**A search over share of Ca replaced by Cd for a given maximum zone-centre vibration frequency in CaF2 (fluorite)**

We want to find the share of Ca replaced by Cd at which CaF2 (fluorite) has a maximum zone-centre vibration frequency of 404.6 cm⁻¹, within 0.4 cm⁻¹. The runs are done with r2SCAN, using VASP 6.6.1. We should keep in mind that runs can only be made at the following settings: 0, 25, 50, 75 and 100 %.

The first run, at 0 %, gives 396.2 cm⁻¹.

The first run used a setting at one end of the available range, and its value came out too low. Only settings on one side remain, so the next run uses 25 %. It gives 403.4 cm⁻¹.

Since the change went the right way but not far enough, the next run is at 50 %. It gives 404.5 cm⁻¹.

That meets the tolerance, and we can stop after three runs.